Density of states near the Fermi level of ZrRuP (P-62m) as a function of thickness of a film with (10-10) faces

Runs with PBEsol in VASP are used to find the thickness of a film with (10-10) faces at which ZrRuP (P-62m) reaches a density of states near the Fermi level of 0.662 states/eV per atom. A deviation of up to 0.009 states/eV per atom is accepted. We can run at 5.6, 11.1, 16.7 and 22.2 Å. No other settings are possible.

First run: at 11.1 Å, the value is 0.691 states/eV per atom.
This lies above the target. A second run at 22.2 Å should show which way to go. It yields 0.644 states/eV per atom.
The results at 11.1 Å and 22.2 Å bracket the target. So we try 16.7 Å, which lies between them. The result is 0.666 states/eV per atom.
The result lies within the tolerance. No further runs are needed.

The table below lists all runs in the order they were made.

```
thickness (Å)  DOS within 0.2 eV of the Fermi level (states/eV per atom)
11.1                                                               0.691
22.2                                                               0.644
16.7                                                               0.666
```